Finding the biaxial strain in the (001) plane that gives GeSnSeS (Pm) its wanted effective electron mass

We ask at which biaxial strain in the (001) plane the effective electron mass of GeSnSeS (Pm) reaches 0.383 mₑ, within 0.007 mₑ, and answer this with calculations using rev-vdW-DF2 in VASP. We restrict the runs to -2, -1, 0, +1 and +2 %, and no intermediate settings are computed.

The search starts at 0 %, where the result is 0.332 mₑ.

The value lies below the target. One run alone does not reveal the direction, so we try −1 % next and obtain 0.241 mₑ.

From the last two runs, a linear estimate gives about +0.6 %. The nearest setting we can use is +1 %, which yields 0.360 mₑ.

We continue in the same direction to +2 %, since the last step did not go far enough. It gives 0.385 mₑ.

This is within the tolerance of the target value, so the search ends.

Interpolating between the runs, we expect exactly 0.383 mₑ at about +1.92 %.